At which strain along [0001] under uniaxial stress does the volume per atom of Mg4SiGeO8 (P3m1) reach 10.747 Å³, within 0.009 Å³? We answer this with r2SCAN calculations in VASP. Only the settings -1.6, -0.8, 0, +0.8 and +1.6 % are available for runs.

At 0 %, the first result is 10.651 Å³.

The current value is too low. Since stretching a crystal usually gives it more volume, we choose +0.8 %, and the result is 10.695 Å³.

A linear estimate from the last two runs points to about +1.75 %, so we run at +1.6 %, the closest setting, and get 10.742 Å³.

The result is within the tolerance, so no more runs are needed. The search took three runs.